The aim is a band gap of 4.29 eV (tolerance 0.01 eV) for CaSiO3 (cubic perovskite), to be reached by varying the biaxial strain in the (001) plane. Calculations use PBEsol in ABINIT 10.8.3. Calculations are available only at -2.25, -1.5, -0.75 and 0 %.

At 0 %, the initial calculation yields 4.01 eV. The opening run at the edge of the range produced a value that is too low. With one side excluded, the search continues at −1.5 %, which yields 4.21 eV. The last two results, joined by a straight line, meet the target at roughly −2.10 %. At −2.25 %, the nearest setting, the calculation yields 4.30 eV. This value falls inside the tolerance, which concludes the search.

For reference, each run is listed below in order of execution.

| strain (%) | band gap (eV) |
|---|---|
| 0 | 4.01 |
| −1.5 | 4.21 |
| −2.25 | 4.30 |